## Matching a set mean nearest-neighbour distance within a group of crystals that contain silicon

Which of 12 crystals that contain silicon has a mean nearest-neighbour distance of 2.7002 Å, within 0.0400 Å? We calculate the mean nearest-neighbour distance for one candidate at a time. Each run uses r2SCAN in GPAW 26.7.0.

We already have the mean atomic mass of each candidate. The table shows these values.

```
candidate	structure	mean atomic mass (u)
PdPtSiGe	Pm	100.6
HfSi	Cmmm	103.3
Zr2W3Si4	C2/m	94.0
Na2SrSiS4	I-4	36.2
NaSiNO	R3m	20.3
LiInSi	half-Heusler	49.9
W3MoSi7Ge	Pmm2	76.4
YInSi2O7	C2	33.8
SiGeO4	C2	27.5
SiGeO4	Pnc2	27.5
Si5Ge6Sn	Cm	57.9
HfSiO4	P-4m2	45.1
```

We know something about crystals that contain silicon from earlier results. Their mean atomic mass and mean nearest-neighbour distance mostly rise together. So a candidate with a higher mean atomic mass likely has a larger mean nearest-neighbour distance.

We start with SiGeO4 (Pnc2). The result is 1.7842 Å. Too low. We move to a higher mean atomic mass and choose Zr2W3Si4 (94.0 u). The result is 2.6149 Å. A straight line through the last two results puts the target at a mean atomic mass of about 100.8 u. Of the remaining candidates, PdPtSiGe comes nearest, with 100.6 u. It gives 2.4483 Å. The result for PdPtSiGe moved away from the target. This goes against the rule of thumb. So the mean atomic mass is not all that counts. We continue the search. We are below the target. Next is HfSi, with a higher mean atomic mass of 103.3 u. Its result is 2.7071 Å. This crystal meets the tolerance. The search ends after four runs.